The task is to find, among 9 films with (11-20) faces that contain tellurium, a crystal whose ionisation energy is 5.089 eV within 0.030 eV. We use PBEsol in Quantum ESPRESSO and calculate one candidate after the other. Earlier calculations give the band gap of each candidate, listed in the table below.

| candidate | crystal structure | film | band gap (eV) |
|---|---|---|---|
| InAuTe2(11-20) | P3m1 | 6.8 Å | 0.6 |
| SrGeTeO6(11-20) | P312 | 10.2 Å | 1.7 |
| Cd3HgTe3Se(11-20) | R3m | 6.8 Å | 1.2 |
| Sn2TeSe(11-20) | R-3m | 4.3 Å | 1.0 |
| CdPbTe2(11-20) | R-3m | 4.4 Å | 1.0 |
| AuAsTe2(11-20) | P3m1 | 7.0 Å | 0.2 |
| Hg3Te2Se(11-20) | P3m1 | 4.5 Å | 1.2 |
| Cd5Te4Se(11-20) | R3m | 6.8 Å | 1.4 |
| GeSnTeSe(11-20) | R3m | 6.3 Å | 0.3 |

We pick candidates with one trend in mind. In earlier results for films with (11-20) faces that contain tellurium, a larger band gap mostly came with a higher ionisation energy.

Starting with AuAsTe2(11-20), we get an ionisation energy of 4.645 eV. That is too low, so the next candidate should have a larger band gap: InAuTe2(11-20), with 0.6 eV. It gives 5.072 eV. That is close enough to the target of 5.089 eV, so the search ends with this crystal after two runs.